For LaNi5 (P6/mmm), runs with PBEsol in GPAW search for the pressure that brings the mean nearest-neighbour distance to 2.45 Å, within 0.01 Å. Runs are possible only at 0, 4, 8 and 16 GPa.

The search begins at 0 GPa, with a result of 2.49 Å. Next is 4 GPa, chosen because pressure usually brings the atoms closer together and the value so far is too high. It gives 2.47 Å. Drawing a straight line through the last two points puts the target near 8.0 GPa, so 8 GPa comes next and gives 2.45 Å. The target of 2.45 Å is met within the tolerance, and the search is complete after three runs.